The question to be answered is which of 10 crystals of two elements has a minimum direct gap of 5.248 eV, within 0.200 eV. The minimum direct gap is calculated for one candidate at a time with SCAN in GPAW. Prior to these calculations, each crystal structure was relaxed with r2SCAN+D3(BJ). The mean atomic mass of each candidate is already known and is listed below.

| candidate | structure | mean atomic mass (u) |
|---|---|---|
| GaSe | P6_3mc | 74.35 |
| GeO2 | CdI2 type | 34.88 |
| HBr | Cmc2_1 | 40.46 |
| SiCl3 | C2/m | 33.61 |
| ZrSe2 | CdI2 type | 83.06 |
| ZrSe2 | P4_2/nmc | 83.06 |
| SiTe2 | Ibam | 94.43 |
| GeI4 | P-43m | 116.05 |
| SiBr3 | C2/m | 66.95 |
| SiO2 | CdI2 type | 20.03 |

Among crystals of two elements, a higher mean atomic mass has mostly been found to go with a smaller minimum direct gap. The choice of candidates is guided accordingly.

For GeO2, taken first, the minimum direct gap comes out as 4.006 eV. The value lies below the target. A candidate with a lower mean atomic mass is therefore needed, and SiO2, with 20.03 u, is calculated, giving 7.535 eV. The linear estimate from the last two results is a mean atomic mass of about 29.65 u. Since SiCl3, at 33.61 u, is the closest candidate remaining, it is calculated next, giving 5.441 eV. This result is within the tolerance of the target, so the search among the crystals is complete.